Using SevenNet-0+D3(BJ) in SevenNet 0.13.0, I search for the biaxial strain in the (0001) plane that gives GaPO4 (P3_121) a volume per atom of 13.256 Å³, with a tolerance of 0.030 Å³. The available settings are -1.5, -0.75, 0, +0.75 and +1.5 %. I cannot run the calculation at any other value.

My first run is at 0 % and gives 12.950 Å³. At this point the result was too low. It is known that stretching a crystal usually gives it more volume, so the next run used +1.5 % and gave 13.238 Å³. That is within the tolerance, so the search stops here.